Adjusting the strain along [001] under uniaxial stress to reach a set density in YN (rock salt)

We sought the strain along [001] under uniaxial stress at which the density of YN (rock salt) reaches 5.900 g/cm³ to within 0.006 g/cm³, using PET-OMAD-S calculations in UPET. Runs are available at -1, 0, +1 and +2 % and at no other settings.

The first run was performed at 0 % and gave 5.973 g/cm³. The next setting, +1 %, was selected on physical grounds: the value so far was too high, and stretching a crystal usually lowers its density. This run gave 5.935 g/cm³.

A straight line through the last two points reaches the target at about +1.9 %. The nearest available setting is +2 %, which gave 5.897 g/cm³. With this value inside the tolerance, the search was concluded.